# Finding a given density among crystals that contain hafnium

The target is a density of 9.42 g/cm³, within 0.40 g/cm³. The candidates are 13 crystals that contain hafnium. They are calculated one after the other with MACE-MPA-0 in MACE 0.3.16. The table lists the mean atomic mass of each candidate, which is already known:

```
candidate           mean atomic mass (u)
HfSi5Ge3C3 (P3m1)                  47.74
Zr4HfTiN6 (Pm)                     56.27
Hf2TiO6 (P-3m1)                    55.65
ZrHfS3O (Immm)                     63.65
Hf3TiC4 (Cmmm)                     78.92
Hf3Ta2 (P3m1)                     179.47
ZrHfTi2N4 (P4/mmm)                 52.68
Hf2Ti2TaN5 (Imm2)                  70.37
HfNbVN3 (I4mm)                     60.73
ZrHf2TiO8 (I-42m)                  52.01
Hf2Si3C5 (P3m1)                    50.13
HfTa5N6 (P-6m2)                    97.27
CaLa2HfO6 (P2_1/c)                 59.24
```

For crystals that contain hafnium, mean atomic mass and density mostly rise together in earlier results. A higher mean atomic mass thus points to a higher density. This rule is limited to crystals that contain hafnium.

1. Hf2Ti2TaN5 is calculated first and gives 10.87 g/cm³.
2. This is too high. The next candidate should have a lower mean atomic mass. ZrHfTi2N4, at 52.68 u, gives 7.99 g/cm³.
3. By a linear estimate, the target corresponds to a mean atomic mass of about 61.46 u. Among those left, HfNbVN3 (60.73 u) is closest. The calculation gives 9.41 g/cm³.

Its result meets the target of 9.42 g/cm³. This crystal is the answer.